We ask at which biaxial strain in the (001) plane the minimum direct gap of KLaSn2O6 (I-42m) reaches 2.63 eV, within 0.02 eV. r2SCAN calculations in VASP answer this. We used structures relaxed with PBEsol. Calculations are available only at -2.25, -1.5, -0.75 and 0 %.

A first run at 0 % yields 2.36 eV. The search began at an end of the available settings. That result falls short of the target. The next candidate is -1.5 %, on the only side left. It yields 2.58 eV.

The value moved the right way but not far enough. Going on to -2.25 % gives 2.69 eV. No setting meets the tolerance. The target of 2.63 eV lies between the results for -2.25 % and -1.5 %, two neighbouring settings. The closer one is -1.5 %, with 2.58 eV. A straight line between the two results reaches the target near -1.84 %.